### Selecting one of the crystals of space group I-42m by minimum direct gap

Which of 11 crystals of space group I-42m has a minimum direct gap of 3.92 eV, within 0.10 eV? I calculated the minimum direct gap with HSE06 in VASP 6.6.1, one candidate at a time. Before the calculations, the crystal structures had been relaxed with PBE. Below, each candidate is listed with its known mean atomic mass.

```
candidate   mean atomic mass (u)
Na3PS4                     28.52
K2TiHgTe4                 104.63
Cu2ZnSnSe4                 78.38
LiMn2InTe4                 92.75
K3PS4                      34.56
Li3PS4                     22.50
ScZn2CuSe4                 69.39
ZnIn2Se4                   87.27
InAgSi2O6                  37.49
HfAg4S4                    82.02
HfAu4S4                   121.62
```

I relied on a trend seen in earlier results for crystals of space group I-42m: where the mean atomic mass is higher, the minimum direct gap mostly falls.

My first calculation was for InAgSi2O6. The result is 2.67 eV.

Since the result is too low, the next candidate has a lower mean atomic mass. I chose Li3PS4 (22.50 u), which gives 3.98 eV.

So this is the crystal that the search was meant to find, reached after two runs.